There are 11 crystals that contain cadmium to choose from, and the aim is a formation energy of −1.70 eV/atom, within 0.06 eV/atom. Each candidate's formation energy is computed separately at the PBEsol level in VASP. For each candidate the mean nearest-neighbour distance has been computed before, and the results are set out here.

| candidate | mean nearest-neighbour distance (Å) |
|---|---|
| Mg3CdTe3Se (Pmm2) | 2.6887 |
| ZnCd3F8 (Cmmm) | 2.1151 |
| Zn4CdTe2Se3 (R3m) | 2.5086 |
| ZnCdTe2 (I4/mcm) | 2.9363 |
| ZnCd2Pt (P4/mmm) | 2.8225 |
| MgCdHg2Te4 (Pc) | 2.8031 |
| Mg2ZnCdSe4 (C2/m) | 2.6957 |
| MnCdSeS (Cm) | 2.4223 |
| MnCdTe2 (I-42d) | 2.7248 |
| LiCd5O3F5 (R3m) | 2.1479 |
| SrCdNF (R3m) | 2.3545 |

For crystals that contain cadmium, previous results indicate that the formation energy tends to be higher when the mean nearest-neighbour distance is larger. This tendency informs which candidate is tried.

The calculation for SrCdNF, the first candidate, yields −1.35 eV/atom. To lower the result, a candidate with a smaller mean nearest-neighbour distance is needed, and LiCd5O3F5 (2.1479 Å) is calculated next, giving −1.72 eV/atom. The target of −1.70 eV/atom is matched to within the tolerance, and the search among the crystals stops here.